Which of 12 crystals that contain cadmium has a formation energy of −0.6350 eV/atom, within 0.0500 eV/atom? We calculate the formation energy one candidate at a time with MACE-MPA-0 in MACE.

We already have the mean nearest-neighbour distance for all candidates from earlier calculations. Here they are:

```
candidate,mean nearest-neighbour distance (Å)
MgZn2CdO4 (I4/mmm),2.15
ZrCd (P4/nmm),3.13
Cd4S3O (Pm-3m),2.67
BaCd2Sb2 (P-3m1),3.05
CdPdO2 (P4/mmm),2.16
Cd4Te3Se (P4/mmm),2.93
Cd2HgS3 (P6_3mc),2.58
GaCd2AgS4 (I-42m),2.41
Cd5PbTe5Se (P3m1),2.86
HfCd2O4 (Pbam),2.14
Cd5PbSe4S2 (Cm),2.66
Cd4Te2SeS (R3m),2.71
```

In earlier results for crystals that contain cadmium, the ones whose mean nearest-neighbour distance is larger mostly have a formation energy that is higher, so the mean nearest-neighbour distance is a useful guide here. The search begins with Cd2HgS3. Its formation energy is −0.4742 eV/atom. The result is too high, so the next mean nearest-neighbour distance should be smaller. CdPdO2 has 2.16 Å. It gives −0.6495 eV/atom. This crystal meets the requirement, which finishes the search after two runs.